# What number of layers gives ZrHf2Se6 (P-31m) the wanted electron affinity

Question: at which number of layers does the electron affinity of ZrHf2Se6 (P-31m) reach 4.35 eV, within 0.01 eV? I answer it with PBE0@PBE calculations in GPAW. The geometries come from an earlier relaxation with PBE+D3(BJ). I can only run the calculations at 1, 2, 3 and 4 layers.

At 3 layers the first run gives 4.49 eV. The value is above the target, but one point is not enough to know which way to go. At 4 layers I get 4.52 eV. That went the wrong way, so I try 2 layers, on the other side. It gives 4.44 eV. Still short of the target in the same direction, so next is 1 layer. Result: 4.36 eV. This is close enough to 4.35 eV, and the search ends.